At which share of Pd replaced by Pt does the lattice parameter b of Pd2SiGe (Cm) reach 7.241 Å, within 0.010 Å? Calculations with LDA in the unnamed plane-wave code answer this. Calculations are available only at the following settings: 0, 25, 50, 87.5 and 100 %.

Starting at 100 %, the run gives 7.263 Å.

Starting at an extreme setting gave a value above the target. The remaining candidates therefore all lie on one side, and 87.5 % is tried next. The result is 7.236 Å.

The search is complete, since the result now meets the target of 7.241 Å within the tolerance. It used two runs.

Interpolating between the runs puts the exact value of 7.241 Å at about 89.8 %.